A series of PET-OMat-S calculations with UPET 0.3.1 was used to identify the share of Ag replaced by Pt at which the lattice parameter c of Ag2Au (C2/c) comes to 5.067 Å, within 0.005 Å. Calculations are available only at the following settings: 0, 25, 50, 75 and 100 %.

The search started at 0 % with a result of 5.084 Å. Since the initial calculation was performed at the extreme setting and already exceeded the target, the search could continue in one direction only. The setting 25 % was examined next and yielded 5.057 Å. Although the target of 5.067 Å is bracketed by the results at the adjacent settings 0 % and 25 %, neither result lies within the tolerance. Of the two, 25 % comes closest, giving 5.057 Å. Interpolating linearly between them places the target near 16 %.